Hg2PbP2 (P-4m2) with the pressure varied to match a required density

The exercise asked at which pressure the density of Hg2PbP2 (P-4m2) reached 10.2 g/cm³, within 0.1 g/cm³. Calculations with PET-MAD-S 1.6 in UPET 0.3.1 were used to answer it. Runs could be carried out only at 0, 1.5, 3 and 6 GPa, so the search was restricted to these settings.

We began at 0 GPa and obtained 9.4 g/cm³. Given a value that was too low, and given that pressure raises the density, the search moved to 3 GPa. The calculation returned 9.8 g/cm³. From the last two runs, a linear estimate put the target at about 6.0 GPa. The nearest setting we could use was 6 GPa. It gave 10.2 g/cm³. With the result inside the tolerance around the target of 10.2 g/cm³, the search finished after three runs.

For reference, the runs were tabulated as follows, in the sequence in which they were performed.

```
pressure (GPa)  density (g/cm³)
0                           9.4
3                           9.8
6                          10.2
```